### Finding the biaxial strain in the (0001) plane at which PdTe2 (CdI2 type) reaches a target Fermi velocity

Target: a Fermi velocity of 6.34 ×10⁵ m/s for PdTe2 (CdI2 type), within 0.02 ×10⁵ m/s. Setting to vary: biaxial strain in the (0001) plane. Each value is calculated with PBE in FLEUR MaX-R8.1. The crystal structures were relaxed beforehand with PBEsol. The available settings are 0, +1, +2 and +3 %. No other values can be run.

The search begins at +2 %, where the value is 6.43 ×10⁵ m/s. The value is too high. We do not yet know the direction, so we try +1 %. This gives 6.53 ×10⁵ m/s. The linear estimate from the last two runs is about +2.9 %. We take +3 %, the closest available setting. The result is 6.34 ×10⁵ m/s. That is close enough to 6.34 ×10⁵ m/s. We stop here.

The table lists all runs described above, in the order they were made.

```
strain (%)  mean Fermi velocity (×10⁵ m/s)
2                                     6.43
1                                     6.53
3                                     6.34
```